# Searching among crystals of four elements for a given minimum direct gap

Using PBEsol+D3 in SIESTA, we calculate the minimum direct gap of one candidate after another from 10 crystals of four elements until one comes within 0.06 eV of 1.47 eV. The following table shows the mean nearest-neighbour distance of the candidates, as found in earlier calculations.

```
candidate     structure  mean nearest-neighbour distance (Å)
Ba2BiSbO6         Fm-3m                                2.247
CdAg2SnS4         I-42m                                2.456
AlAgSeS      I2_12_12_1                                2.352
KLaSn2O6         P4/mmm                                2.195
AlIn2BN4            I-4                                1.784
Ga4Te2SeS          P3m1                                2.487
Mg2Zn3CdO6         P3m1                                2.131
Sr2Sb2S3O2         C2/m                                2.337
Al3In2As3P2         R3m                                2.459
ZnCdSi2As4          I-4                                2.404
```

Among crystals of four elements, a larger mean nearest-neighbour distance has mostly gone together with a smaller minimum direct gap in earlier results, and this is used to choose among the candidates.

1. First, Sr2Sb2S3O2 is calculated, giving 1.06 eV.
2. As the result lies below the target, the next choice is KLaSn2O6, with a smaller mean nearest-neighbour distance of 2.195 Å. It gives 1.52 eV.

This crystal meets the requirement, and the search is complete.